For Ga2S3 (Cc), the pressure giving a lattice parameter b of 6.25 Å (within 0.02 Å) is determined by r2SCAN calculations in the unnamed code. Results can be obtained for 0, 2, 4 and 8 GPa, but not for intermediate or other settings.

Starting at 0 GPa, the result is 6.46 Å.

The result so far is too high. The search continues on the side indicated by the fact that pressure usually shortens the lattice parameters, with 4 GPa giving 6.26 Å.

This lies within the tolerance, and the search is complete.